**Searching crystals that contain oxygen for a crystal with a given formation energy**

The search covers 12 crystals that contain oxygen and stops at one whose formation energy is -3.2623 eV/atom, within 0.0900 eV/atom. Calculations use r2SCAN+rVV10 in VASP, one candidate per run. The table below collects the volume per atom of all candidates, as obtained in earlier calculations.

| candidate | volume per atom (Å³) |
|---|---|
| RbMgBO3 (P6_3/mmc) | 11.48 |
| Mg2ZrSiO6 (R3) | 9.82 |
| CaSnO3 (R-3) | 13.30 |
| GeSn3O4 (Cm) | 16.82 |
| GeSnO2 (I4mm) | 15.43 |
| Ba2ZrTiO6 (P4mm) | 13.83 |
| LaNbSiGeO8 (I-4m2) | 12.28 |
| CdSnBr2O2 (P4mm) | 19.26 |
| BaTiO3 (P4mm) | 12.78 |
| GeO (Cmce) | 14.61 |
| Ge3Sn5O8 (Cm) | 16.39 |
| WGeO4 (P2/c) | 13.47 |

Among crystals that contain oxygen, a larger volume per atom mostly goes with a higher formation energy, according to earlier results. This guides the choice of candidates.

1. The search starts with GeSnO2, which gives -1.3015 eV/atom.
2. The result lies above the target. Next is RbMgBO3, whose volume per atom of 11.48 Å³ is smaller, and the calculation gives -2.5598 eV/atom.
3. To lower the result, the search moves to a smaller volume per atom, choosing Mg2ZrSiO6 (9.82 Å³). Its result is -3.2305 eV/atom.

The result is close enough to the target, and the search stops at this crystal.